**The ionisation energy across sheets that contain antimony and the search for a chosen value**

Among 14 sheets that contain antimony, the search is for a crystal with an ionisation energy of 5.520 eV, within 0.050 eV, and the candidates are taken one by one and calculated with PBE+D3(BJ) using the unnamed code.

The band gap of each candidate, known from earlier calculations, is listed in the following table.

```
candidate	form	band gap (eV)
BiSbTe3	2 layers	0.464
Bi5SbTe8Se	single layer	0.847
ScSbTe3	2 layers	0.340
BiSbTeSe2	3 layers	0.492
Bi3SbTe6	single layer	0.933
MgSbSe3	2 layers	0.974
Sb2S3	3 layers	1.223
BiSbS2I2	2 layers	1.538
Bi2Sb4Te9	2 layers	0.457
BiSbN2F2	2 layers	1.849
Sb4Se3S3	2 layers	0.332
BiSb3Te4Se2	single layer	0.719
Sb2TeSeS	2 layers	0.613
Bi4Sb2Te9	single layer	0.864
```

The choice of candidates is guided by earlier results for sheets that contain antimony, in which the ionisation energy is mostly higher where the band gap is larger.

Starting with Sb2TeSeS, the calculation gives an ionisation energy of 5.329 eV. The result lies below the target, so the next candidate should have a larger band gap. This is Bi5SbTe8Se, whose band gap is 0.847 eV, and it yields 5.248 eV. Against the rule of thumb, Bi5SbTe8Se takes the value further from the target, so the band gap evidently does not decide the outcome on its own. The search goes on from here. Because the value is below the target, Sb2S3 is tried next, since its band gap of 1.223 eV is larger. It returns 5.383 eV. A linear estimate from the two latest results gives a band gap of about 1.605 eV for the target, and BiSbS2I2, which at 1.538 eV comes nearest among the remaining crystals, gives 5.543 eV. This crystal thus meets the target of 5.520 eV, which concludes the search.